Which of 10 crystals that contain platinum has a Young's modulus of 185 GPa, within 6 GPa? The Young's modulus is calculated for one candidate at a time with PBE in VASP.

Earlier calculations provide the volume per atom of every candidate. The table shows them.

| candidate | volume per atom (Å³) |
|---|---|
| PtSb2 (Pa-3) | 23.4 |
| CdPt2Sn (P-6m2) | 20.8 |
| PtP2 (C2/c) | 17.1 |
| PtSi (Pnma) | 15.4 |
| CoNiPt2 (Pmmm) | 13.4 |
| Cd2Pt (antifluorite) | 22.5 |
| Ni2PtTeO6 (R3) | 11.6 |
| InAuPdPt (Pmm2) | 17.2 |
| PtAs2 (Pa-3) | 18.5 |
| Zr3PtS8 (R-3m) | 22.8 |

Among crystals that contain platinum, those with a larger volume per atom mostly have a lower Young's modulus. Earlier results show this. The search uses it.

The search starts with InAuPdPt. The result is 109 GPa.

That is too low. The next candidate has a smaller volume per atom. It is CoNiPt2, at 13.4 Å³, and it gives 269 GPa.

The linear estimate from the last two results is a volume per atom of about 15.4 Å³. Among the remaining candidates, PtSi is nearest, with 15.4 Å³. The result is 183 GPa.

This crystal matches the target. The search ends after three runs.